Identification of a crystal with a given band gap among crystals of four elements

The aim was to identify, among 9 crystals of four elements, a crystal whose band gap equals 1.187 eV to within 0.060 eV. Calculations at the HSE12 level were run with VASP for one candidate at a time. From earlier calculations, the following values of volume per atom are available for the candidates.

<table>
<tr><th>candidate</th><th>structure</th><th>volume per atom (Å³)</th></tr>
<tr><td>CdAg2SiTe4</td><td>I-42m</td><td>31.541</td></tr>
<tr><td>CdAg2SnTe4</td><td>I-42m</td><td>33.919</td></tr>
<tr><td>MgGeAsP</td><td>I2_12_12_1</td><td>23.048</td></tr>
<tr><td>Mg2SiSnAs4</td><td>I-4</td><td>25.192</td></tr>
<tr><td>GaCdAsSe</td><td>R3m</td><td>25.424</td></tr>
<tr><td>CdAg2GeTe4</td><td>I-42m</td><td>32.223</td></tr>
<tr><td>Ba2ZrSnO6</td><td>Fm-3m</td><td>14.250</td></tr>
<tr><td>AlCdAsSe</td><td>R3m</td><td>25.279</td></tr>
<tr><td>MgGeSbAs</td><td>I2_12_12_1</td><td>27.528</td></tr>
</table>

The selection is guided by earlier results for crystals of four elements, in which a larger volume per atom mostly went with a smaller band gap.

The first candidate was AlCdAsSe, for which a band gap of 2.303 eV was obtained. The value exceeds the target. Accordingly, MgGeSbAs, whose volume per atom is larger at 27.528 Å³, was calculated next and yielded 1.228 eV. This crystal meets the tolerance and is recorded as the result of the search, which required two runs.